Finding the biaxial strain in the (0001) plane that gives NiCu (R-3m) a target strain normal to the plane

We want the strain normal to the plane of NiCu (R-3m) to come to -1.2 %, give or take 0.1 %, and we look for the biaxial strain in the (0001) plane that does this. Each run is a PET-OMat-S calculation in UPET. Only -2, -1, +1 and +2 % can be chosen as settings for a run.

We begin with -2 %, which gives 1.3 %. So far the result is too high. We know that a crystal that is stretched in a plane usually gets thinner across it, and this tells us which side to move to. The next setting is +1 %, and it gives -0.6 %.

From the last two runs, a straight line suggests +1.9 %. We take the nearest available setting, +2 %, and obtain -1.2 %. With this, we are within the tolerance of the target, and no further runs are needed.